The effective hole mass of crystals that contain lead: locating a chosen value

Which of 12 crystals that contain lead has an effective hole mass of 1.573 mₑ, within 0.060 mₑ? The effective hole mass is calculated with PBE in VASP for one candidate at a time. The minimum direct gap of each candidate is known from earlier calculations and is listed below.

```
candidate            minimum direct gap (eV)
K2SnPbI6 (P4/mmm)                      0.817
Pb6S5O (C2/m)                          0.389
SrZrHfPbO6 (R3m)                       3.817
Li2Ta2PbO7 (I4/mmm)                    2.833
PbSbPO6 (P312)                         2.786
Mg2PbSe3 (P-3m1)                       1.255
Tl2SnPbICl5 (Pmmm)                     1.054
Zn2HgPbTe4 (Cm)                        1.153
ZrAl2PbO6 (R32)                        2.850
Pb5Te4S (R3m)                          0.948
Ca2SnPbO6 (C2/m)                       1.067
La2TiPbO6 (R-3)                        2.230
```

For crystals that contain lead, earlier results indicate that the effective hole mass is mostly larger where the minimum direct gap is larger. The search uses this as a guide. First comes K2SnPbI6, with an effective hole mass of 0.089 mₑ. Too low a result calls for a larger minimum direct gap, and SrZrHfPbO6, with 3.817 eV, gives 1.579 mₑ. With 1.579 mₑ, SrZrHfPbO6 meets the target, after two runs.